Using MACE-MPA-0 in MACE 0.3.16, we search for the strain along [11-20] under uniaxial stress that gives Mg6ZnO7 (R-3m) a volume per atom of 9.83 Å³, within 0.01 Å³. At settings other than -1, 0, +1 and +2 %, no runs could be done.

The search begins at 0 %, and the result there is 9.72 Å³.
Up to this point the value was too low. It is known that stretching a crystal usually gives it more volume, so the search moved to +2 % and obtained 9.83 Å³.
The difference from the target is within the tolerance, and the search was complete after two runs.